We search 13 films with (111) faces for a surface energy of 0.90 J/m², within 0.05 J/m². Each candidate needs its own calculation. These use EAM in LAMMPS. We start from known values. The table shows the mean nearest-neighbour distance of each candidate, taken from earlier calculations.

\begin{tabular}{lrrr}
\hline
candidate & crystal structure & film & mean nearest-neighbour distance (Å) \\
\hline
Pt(111) & fcc & 18.1 Å & 2.727 \\
CuAu3(111) & Cu3Au type & 9.2 Å & 2.690 \\
AuPt3(111) & Cu3Au type & 11.6 Å & 2.719 \\
NiAu3(111) & Cu3Au type & 9.2 Å & 2.699 \\
Au(111) & fcc & 9.3 Å & 2.779 \\
Al(111) & fcc & 11.5 Å & 2.860 \\
Nb(111) & bcc & 13.2 Å & 2.732 \\
AgAu3(111) & Cu3Au type & 7.0 Å & 2.802 \\
TaAg3(111) & Cu3Au type & 7.2 Å & 2.814 \\
MgZr3(111) & Cu3Au type & 7.7 Å & 3.098 \\
NiCu3(111) & Cu3Au type & 8.2 Å & 2.518 \\
TaCo3(111) & Cu3Au type & 10.5 Å & 2.550 \\
PdPt3(111) & Cu3Au type & 9.1 Å & 2.688 \\
\hline
\end{tabular}

For films with (111) faces, earlier results link two properties. A larger mean nearest-neighbour distance mostly comes with a lower surface energy. We pick candidates with this in mind. The first candidate is TaCo3(111). Its surface energy comes out as 2.07 J/m². Too high. We move to a larger mean nearest-neighbour distance and choose Al(111) (2.860 Å). The result is 0.87 J/m². The tolerance is met. We have found the crystal we were looking for.